## Target maximum zone-centre phonon frequency without LO shift among crystals of space group Pbcn that contain oxygen

Among 8 crystals of space group Pbcn that contain oxygen, we look for one with a maximum zone-centre phonon frequency without LO shift of 755.89 cm⁻¹ within 8.00 cm⁻¹. The maximum zone-centre phonon frequency without LO shift is calculated for one candidate at a time with PBE in VASP. The mean atomic mass is available for all candidates and appears in the following table.

```
candidate,mean atomic mass (u)
ZrO2,41.07
Ga2O3,37.49
SnO2,50.24
In2O3,55.53
Y2O3,45.16
GeO2,34.88
TiO2,26.62
SiO2,20.03
```

Among crystals of space group Pbcn that contain oxygen, a higher mean atomic mass mostly goes with a lower maximum zone-centre phonon frequency without LO shift. This is known from earlier results. We use it to choose the next candidate. For SnO2, the first candidate, the maximum zone-centre phonon frequency without LO shift is 686.73 cm⁻¹. The result is below the target. A lower mean atomic mass is chosen next: Y2O3, with 45.16 u, which gives 550.72 cm⁻¹. Contrary to the expected trend, Y2O3 lies further from the target. The mean atomic mass alone does not decide the outcome. Since the value is too low, TiO2 is taken next for its lower mean atomic mass of 26.62 u. The result is 784.72 cm⁻¹. This result is too high, so the next candidate should have a higher mean atomic mass. It is GeO2, with a mean atomic mass of 34.88 u, and gives 753.43 cm⁻¹. The crystal therefore meets the target. No further candidates were examined.